The target was a volume per atom of 26.622 Å³ for GaInSe2 (P6_3mc), with a tolerance of 0.030 Å³, and the setting to find was the biaxial strain in the (0001) plane. All runs used PBE+D3(BJ) in GPAW. The calculations could only be run at -1.5, -1, -0.5 and 0 %.

The first run, at 0 %, gave 26.832 Å³. Since stretching a crystal usually gives it more volume and the current value was too high, the next run went to -1 %. That run gave 26.446 Å³. A linear estimate from the previous two points gave about -0.54 %. I ran the nearest available setting, -0.5 %, which gave 26.640 Å³. With that run inside the tolerance, the search was complete after three runs.